We looked for a crystal among 12 crystals that contain tungsten whose Fermi velocity is 3.306 ×10⁵ m/s, within 0.200 ×10⁵ m/s, calculating one candidate at a time using HSE06 in the unnamed plane-wave code.

The table lists the mean nearest-neighbour distance of the candidates, as obtained in earlier calculations.

| candidate | mean nearest-neighbour distance (Å) |
|---|---|
| VW (Cmmm) | 2.6006 |
| RuW (Pmma) | 2.6586 |
| NbWMo2 (F-43m) | 2.7498 |
| VW2 (I4/mmm) | 2.6656 |
| TaW2Mo (Heusler) | 2.7589 |
| Ru2WMo (P4/mmm) | 2.7139 |
| TiW (Cmmm) | 2.7377 |
| Rh2WMo (P4/mmm) | 2.7184 |
| TaNbW2 (Heusler) | 2.7867 |
| NbW (Cmmm) | 2.7772 |
| TaWN2 (P3m1) | 1.9530 |
| NbWMo2 (P4/mmm) | 2.7491 |

For crystals that contain tungsten, previous calculations suggest a simple rule: where the mean nearest-neighbour distance is larger, the Fermi velocity is mostly higher. The next candidate is picked accordingly. The search begins with Ru2WMo, which gives 6.685 ×10⁵ m/s. Since the value is too high, the next candidate should have a smaller mean nearest-neighbour distance. That is VW, at 2.6006 Å, and it yields 6.056 ×10⁵ m/s. Above the target, so the search turns to a smaller mean nearest-neighbour distance. For TaWN2, with a mean nearest-neighbour distance of 1.9530 Å, the result is 3.191 ×10⁵ m/s. This crystal is the one we were looking for, so the search stops here.